### Identification of a crystal with a specified mean nearest-neighbour distance among crystals of four elements

The objective was a mean nearest-neighbour distance of 2.1228 Å, within 0.0200 Å, from one of 12 crystals of four elements. Candidates were calculated one after another in VASP with PBEsol. The mean atomic mass was known for each candidate in advance:

\begin{tabular}{lr}
\hline
candidate & mean atomic mass (u) \\
\hline
GaIn4Sb4P (Imm2) & 104.70 \\
LiTaTlP3 (Ama2) & 80.87 \\
HfW2CN2 (P3m1) & 97.70 \\
Si3GeSn2C4 (R3m) & 44.23 \\
Ga5SbAsP3 (R3m) & 63.82 \\
PdPtSiGe (Pm) & 100.55 \\
La2GaInO6 (R-3) & 55.84 \\
CdCu2SnSe4 (Ama2) & 84.26 \\
HfCd4SnO8 (P2/m) & 62.49 \\
LaFeBiO (P4/nmm) & 104.93 \\
CaCu2SiTe4 (I-42m) & 88.21 \\
CaHfAl2O6 (I-42m) & 36.85 \\
\hline
\end{tabular}

Among crystals of four elements, earlier data showed mean atomic mass and mean nearest-neighbour distance mostly rising together: a higher mean atomic mass usually meant a larger mean nearest-neighbour distance. Candidates were picked accordingly.

The search started with PdPtSiGe, which gave 2.4586 Å. With the result too high, the search moved to a lower mean atomic mass: Ga5SbAsP3 (63.82 u), which gave 2.3952 Å. Since the value exceeded the target, CaHfAl2O6 was chosen for its lower mean atomic mass of 36.85 u. The result was 1.9468 Å. By linear estimate, the target corresponded to a mean atomic mass of about 47.44 u. Si3GeSn2C4 was the closest remaining match at 44.23 u and gave 1.9942 Å. A linear estimate from the last two results placed the target near a mean atomic mass of 64.25 u. The closest remaining candidate, HfCd4SnO8 at 62.49 u, returned 2.1309 Å. This crystal matched the requirement, and the search ended after five runs.